### A search among crystals that contain aluminium for a wanted value of minimum direct gap

The question is which of 11 crystals that contain aluminium has a minimum direct gap of 0.6 eV, within 0.1 eV. The minimum direct gap was calculated for one candidate at a time, with rev-vdW-DF2 in VASP.

The formation energy of each candidate is known from earlier calculations and is listed below.

```json
[
  {"candidate": "Al6Se5S", "structure": "Cm", "formation energy (eV/atom)": -0.779},
  {"candidate": "AlInTeSe", "structure": "P3m1", "formation energy (eV/atom)": -0.429},
  {"candidate": "Al8Se7S", "structure": "Pm", "formation energy (eV/atom)": -0.768},
  {"candidate": "AlBAsN", "structure": "R3m", "formation energy (eV/atom)": -0.636},
  {"candidate": "Al2B3PN4", "structure": "Cm", "formation energy (eV/atom)": -0.794},
  {"candidate": "GaAlN2", "structure": "P3m1", "formation energy (eV/atom)": -0.827},
  {"candidate": "Al2SeS", "structure": "P-6m2", "formation energy (eV/atom)": -0.863},
  {"candidate": "Al2B4P3N3", "structure": "Amm2", "formation energy (eV/atom)": -0.339},
  {"candidate": "AlInBN3", "structure": "Cmcm", "formation energy (eV/atom)": -0.428},
  {"candidate": "ScAlBN3", "structure": "P3m1", "formation energy (eV/atom)": -0.938},
  {"candidate": "YAlBN3", "structure": "Cmcm", "formation energy (eV/atom)": -0.970}
]
```

Among crystals that contain aluminium, a higher formation energy has generally gone together with a smaller minimum direct gap in earlier results. The selection here is guided accordingly.

1. For the first candidate, Al6Se5S, the minimum direct gap comes out as 1.4 eV.
2. The value is too high. Moving to a higher formation energy, the next candidate was AlInTeSe, with -0.429 eV/atom, and it gave 0.3 eV.
3. The value is too low. Moving to a lower formation energy, the next candidate was AlBAsN, with -0.636 eV/atom, and it gave 0.6 eV.

That matches the target of 0.6 eV, so this crystal is the one looked for.